Which of the crystals that contain molybdenum has the wanted formation energy?

The task is to pick from 11 crystals that contain molybdenum the one whose formation energy comes within 0.0100 eV/atom of −0.1619 eV/atom. Calculations with r2SCAN+D3(BJ) in GPAW are run for one candidate at a time.

For each candidate, the volume per atom has been calculated before, and we gather these values in the table below.

```
candidate,structure,volume per atom (Å³)
W2Mo2Se3S5,Cm,18.8
WMoSeS3,Cm,18.5
MoS2,P6_3/mmc,17.9
ReMoTe4,P2_1/m,25.4
Mo2TeSe2S,Pm,20.9
NbMoSe4,P-6m2,21.2
TaW2MoS8,P3m1,18.3
TiMoTe2Se2,P3m1,23.7
W3MoSeS7,P3m1,18.2
WMoSeS3,P3m1,18.5
WMoSe2S2,P3m1,19.1
```

Earlier results give a useful hint here. For crystals that contain molybdenum, a larger volume per atom mostly goes together with a higher formation energy, so we can use the volume per atom of each candidate to guide the choice.

For W2Mo2Se3S5, our first candidate, the result is −0.9082 eV/atom. That falls short, so we pick a candidate with a larger volume per atom, namely ReMoTe4 (25.4 Å³), which yields −0.1586 eV/atom. This is the crystal we were looking for, and it took two runs to find it.